### Finding the biaxial strain in the (001) plane at which GeO2 (Pbcn) reaches a target volume per atom

The aim of this numerical experiment is to find the biaxial strain in the (001) plane at which the volume per atom of GeO2 (Pbcn) reaches 9.023 Å³, within 0.020 Å³, using PET-MAD-S 1.6+D3(BJ) calculations in UPET. Runs are available at -1.5, -0.75, 0, +0.75 and +1.5 % and at no other setting.

The first run, at 0 %, gives 9.067 Å³.

As the current result is too high and stretching a crystal usually gives it more volume, the search continues on the side this indicates, with −0.75 %. That run gives 8.976 Å³. No setting reaches the target of 9.023 Å³ within the tolerance. The results for the neighbouring settings −0.75 % and 0 % lie on either side of it, and 0 %, with 9.067 Å³, is the closer one. A straight line through both results crosses the target at approximately −0.36 %.